We screen 11 crystals that contain titanium for a Sommerfeld coefficient of 0.8 mJ/(K²·mol of atoms), with a tolerance of 0.1 mJ/(K²·mol of atoms). Each calculation uses PBEsol+DMFT in w2dynamics and treats a single candidate. All structures had been relaxed with r2SCAN+D3(BJ) before these calculations. DMFT describes the paramagnet at 600 K. The following table lists the maximum instantaneous d-shell moment of every candidate from earlier calculations.

```
candidate  structure  max. instantaneous moment of a d shell (μB)
TiTe3         P2_1/m                                         1.58
TiSe2           R-3m                                         1.47
Ti4Te5S3          Cm                                         1.55
TiSe2            R3m                                         1.47
TiPtTe4         P2/m                                         1.55
TiWSe2S2        P3m1                                         1.48
TiWS4             Cm                                         1.51
Hf3TiTe8        R-3m                                         1.53
TiS2        P6_3/mmc                                         1.45
ZrTiTe4         P2/m                                         1.54
TiSe2       P6_3/mmc                                         1.47
```

Among crystals that contain titanium, those with a larger maximum instantaneous d-shell moment mostly have a larger Sommerfeld coefficient, according to earlier results. The search uses this trend.

TiTe3 is calculated first. The result is 1.0 mJ/(K²·mol of atoms).

This exceeds the target. The next candidate has a smaller maximum instantaneous d-shell moment. We choose Ti4Te5S3, with 1.55 μB, which yields 1.0 mJ/(K²·mol of atoms).

The result is too high. We therefore pick a crystal with a smaller maximum instantaneous d-shell moment: Hf3TiTe8, at 1.53 μB. It gives 0.8 mJ/(K²·mol of atoms).

The target, 0.8 mJ/(K²·mol of atoms), is thus met by this crystal. In total the search took three runs.